# A target band gap among crystals that contain silicon

Among 9 crystals that contain silicon, which has a band gap of 2.68 eV? We accept a deviation of 0.10 eV. The band gap comes from PBE0@PBE calculations in GPAW, one candidate at a time. Before these calculations, each structure was relaxed with PBE. The candidates and their known mean atomic mass are as follows.

```
candidate         structure  mean atomic mass (u)
SnSiO3     cubic perovskite                 38.96
Si5GeN8                  Pm                 23.22
Si5PbN8                 I-4                 32.83
RuSi                  P2_13                 64.58
Hf2SiSnO8              Immm                 52.65
Si7SnC8                  Cm                 25.71
Si2GeSnO8              Immm                 31.29
Si2GeN4              P2_1/m                 26.40
Si5PbN8                R-3m                 32.83
```

Earlier results on crystals that contain silicon show mean atomic mass and band gap moving in opposite directions in most cases. So a higher mean atomic mass points to a smaller band gap.

1. We start with RuSi, which gives 1.08 eV.
2. This lies below the target. We move to a lower mean atomic mass and pick SnSiO3 (38.96 u). It gives 2.62 eV.

So this crystal is the one. The search took two runs.